### Finding the pressure that gives Fe2CoNi (Cm) a target mean nearest-neighbour distance

Calculations with PBE in VASP are used to find out at which pressure the mean nearest-neighbour distance of Fe2CoNi (Cm) equals 2.472 Å, to within 0.002 Å. The set of settings for which runs can be carried out is fixed to 0, 2.5, 5 and 10 GPa.

The first run, at 0 GPa, gives 2.481 Å.
The current result is too high. Since pressure usually brings the atoms closer together, the next setting is chosen on the side that corrects this, which is 2.5 GPa. It gives 2.472 Å.
This result is within the tolerance, so the search ends here.